Debye temperature among crystals that contain tellurium

The aim is to find, among 10 crystals that contain tellurium, one with a Debye temperature of 132.2 K within 6.0 K. Candidates are calculated one after the other with PET-MAD-S 1.6+D3(BJ) in UPET 0.3.1.

The table below gives the known mean atomic mass of every candidate.

```
candidate      structure  mean atomic mass (u)
Al4Cu4TeSe3S4         P1                    53
Cd2TeSe            P-4m2                   108
Hg6Te4SeS           C222                   152
Cd10TeSe8S          C222                    96
ZnHgTeSe             R3m                   118
AlAgHg2Te4         I-42m                   131
CdAg2SiTe4         I-42m                   108
Mg4TeSeS2             Pm                    46
MgTe            wurtzite                    76
HgTe              P3_221                   164
```

Since earlier results for crystals that contain tellurium mostly pair a higher mean atomic mass with a lower Debye temperature, the candidates are chosen accordingly. The search begins with Mg4TeSeS2. Its Debye temperature is 274.9 K. The value is too high, so we turn to ZnHgTeSe, whose mean atomic mass is higher at 118 u. Its result is 173.2 K. Joining the last two results by a straight line gives about 147 u as the mean atomic mass for the target. Hg6Te4SeS, with 152 u, is nearest among those left and gives 128.8 K. This crystal meets the target of 132.2 K within the tolerance, and the search stops.